**Picking a crystal by minimum direct gap among crystals of space group R-3m**

Using the unnamed code with PBEsol, candidates from 8 crystals of space group R-3m are calculated one by one until the minimum direct gap matches 1.594 eV within 0.050 eV.

The table below lists the formation energy of every candidate, taken from earlier calculations.

| candidate | formation energy (eV/atom) |
|---|---|
| RbBiO2 | -1.29 |
| Cs4GeSnCl12 | -1.56 |
| Cs4PdPt | 0.08 |
| CaZnO2 | -2.15 |
| K4PdPt | 0.17 |
| CuScO2 | -2.41 |
| Mg3ZnSi2O8 | -2.63 |
| Rb4PdPt | 0.18 |

For crystals of space group R-3m, the formation energy and the minimum direct gap mostly move in opposite directions in earlier results, with a higher formation energy going with a smaller minimum direct gap. The choice below follows this.

1. As a first candidate, Cs4GeSnCl12 gives 2.315 eV.
2. Since the result is too high, we pick a crystal with a higher formation energy, namely RbBiO2 (-1.29 eV/atom), and get 1.573 eV.

Here the search ends, since this is the crystal we wanted.